The question was at which biaxial strain in its plane the minimum direct gap of AgF (single layer) comes to 3.325 eV, within 0.010 eV. I answered it by calculations with HSE06 in VASP 6.6.1. The structures were not relaxed in these calculations but had been relaxed with r2SCAN before. The calculations can only be carried out at -2, -1, 0, +1 and +2 %, so the answer is limited to these settings.

A first run at 0 % gave a value of 3.165 eV.
This value is too low. As one run does not show which way to go, I tried −2 % next, which gave 2.742 eV.
A linear estimate based on the last two runs gives about +0.8 %, so I took the nearest available setting, +1 %. It gave 3.291 eV.
Since the last step helped but did not go far enough, I continued to +2 %, which gave 3.326 eV.
With this result the target is met within the tolerance, after four runs.